The aim was to find which of 12 sheets that contain antimony had an electron affinity of 3.98 eV, within 0.02 eV. The electron affinity was calculated for one candidate at a time with PBE0@PBE in GPAW 26.7.0. The crystal structures had been relaxed with PBE+D3(BJ) before these calculations. Earlier calculations had already given the band gap for every candidate. These values are shown in the table.

| candidate | form | band gap (eV) |
|---|---|---|
| Sb2S3 | single layer | 2.44 |
| Bi3SbTe6 | single layer | 1.96 |
| Sb2Se3 | parallel, Se over Sb | 0.98 |
| AgSbBr4 | single layer | 3.45 |
| BiSbTeSe2 | single layer | 1.99 |
| BiSbI6 | single layer | 3.61 |
| Sb2Te3 | 2 layers | 1.43 |
| BiSbBr6 | single layer | 4.01 |
| SbAsTe2S | 2 layers | 1.37 |
| Bi5SbTe9 | 2 layers | 1.32 |
| BiSb3Te4Se2 | single layer | 1.60 |
| BiSbTe2S | single layer | 1.77 |

Earlier results for sheets that contain antimony showed that those with a larger band gap mostly had a smaller electron affinity. This trend guided the choice of candidates.

1. The first calculation, for Sb2Te3, returned 3.65 eV.
2. The result lay below the target. The next candidate, Sb2Se3, had a smaller band gap (0.98 eV) and gave 4.48 eV.
3. The last two results, joined by a straight line, pointed to a band gap of about 1.25 eV. Among the remaining crystals, Bi5SbTe9 was closest at 1.32 eV, giving 3.98 eV.

The match was found here, after three runs.